**Strain along [0001] under uniaxial stress required for a target volume per atom in SiC (P3m1)**

The aim is the strain along [0001] under uniaxial stress at which SiC (P3m1) has a volume per atom of 10.559 Å³, within 0.010 Å³. Runs with SevenNet-0 in SevenNet 0.13.0 are used to find it. Runs are available only at -2, -1, 0, +1 and +2 %.

Starting at +2 % gives a value of 10.634 Å³.

So far the value was too high. The next setting, 0 %, lies on the side indicated by the fact that stretching a crystal usually gives it more volume. Its result was 10.496 Å³.

By a straight line through the two latest values, the target lies at about +0.9 %. At +1 %, the nearest setting, the result is 10.564 Å³.

The value is close enough to the target, so no further run is needed. The search took three runs.

The table below lists all runs described above, in the order in which they were made.

```
strain (%)  volume per atom (Å³)
2                         10.634
0                         10.496
1                         10.564
```